The search covers 11 crystals that contain bismuth. The goal is a band gap of 2.998 eV, within 0.100 eV. Each candidate is calculated in turn with LAK in VASP.

Earlier calculations give the mean nearest-neighbour distance for each candidate. They are listed below.

```
candidate,structure,mean nearest-neighbour distance (Å)
Sr2TaBiO6,R-3,2.145
CaMg2BiP,P3m1,2.769
KBiO3,cubic perovskite,2.293
BiVO4,I4_1/amd,1.845
RbMnBi,P4/nmm,3.233
BiPO4,Cmcm,1.684
In2BiP,R3m,2.704
CsMnBi,P4/nmm,3.286
NbBiO4,I4_1/amd,1.962
NbBi,I4_1md,2.929
CuBiF4,R-3m,2.318
```

In crystals that contain bismuth, mean nearest-neighbour distance and band gap mostly move in opposite directions, according to earlier results. So a larger mean nearest-neighbour distance points to a smaller band gap. This guides the choice.

The first calculation, for CuBiF4, gives 1.001 eV. The result is below the target, so a crystal with a smaller mean nearest-neighbour distance comes next. This is BiPO4, with 1.684 Å. Its result is 4.413 eV. By a straight line through the last two results, the target lies near a mean nearest-neighbour distance of 1.947 Å. NbBiO4 comes closest among the rest (1.962 Å) and gives 3.397 eV. Joining the last two results with a straight line gives a target mean nearest-neighbour distance of about 2.071 Å. Next is Sr2TaBiO6, the closest left at 2.145 Å. It gives 3.063 eV. This crystal matches the target. The search ends after four runs.